Si4Ge5Sn (I-4): adjusting strain along [100] under uniaxial stress to reach a target volume per atom

At which strain along [100] under uniaxial stress does the volume per atom of Si4Ge5Sn (I-4) reach 22.51 Å³, within 0.02 Å³? We answer this with PBEsol calculations in GPAW 26.7.0. We can only run the calculations at -1, 0, +1 and +2 %.

Run one is at 0 %. It gives 22.62 Å³. The value so far is too high. Since stretching a crystal usually gives it more volume, we move to -1 %, which gives 22.52 Å³. That result is close enough to the target of 22.51 Å³, and we stop after two runs.